**The shear strain between [0001] and [11-20] that gives MgSe (wurtzite) a chosen minimum direct gap**

For MgSe (wurtzite), the minimum direct gap depends on shear strain between [0001] and [11-20]. The aim is a value of 2.471 eV, within 0.005 eV. The calculations are done with PBEsol in VASP. The settings at which a calculation may be performed are restricted to 0, +1.8, +3.6 and +5.4 %.

The first run is at 0 %. It gives 2.524 eV. An end setting was tried first, and the value was too high. The remaining settings all lie on one side of it. Next comes +3.6 %, which gives 2.473 eV. The value is close enough to the target. No further runs are needed.